Finding the biaxial strain in the (001) plane at which HfTiO4 (P-42_1m) reaches a chosen maximum zone-centre phonon frequency without LO shift

Problem: at which biaxial strain in the (001) plane does the maximum zone-centre phonon frequency without LO shift of HfTiO4 (P-42_1m) reach 832.6 cm⁻¹, within 3.0 cm⁻¹? We answer this with PBEsol calculations in VASP 6.6.1. Calculations are available only at the following settings: -1.6, -0.8, 0, +0.8 and +1.6 %.

The first run, at +1.6 %, gives 771.0 cm⁻¹. Here the first result is too low, and it came from an extreme setting. That leaves settings on one side only. Taking 0 % next, we obtain 800.6 cm⁻¹.

Fitting a straight line to the last two results puts the target at roughly −1.73 %. Running at −1.6 %, the nearest setting, gives 832.1 cm⁻¹. With this result inside the tolerance, the search ends after three runs.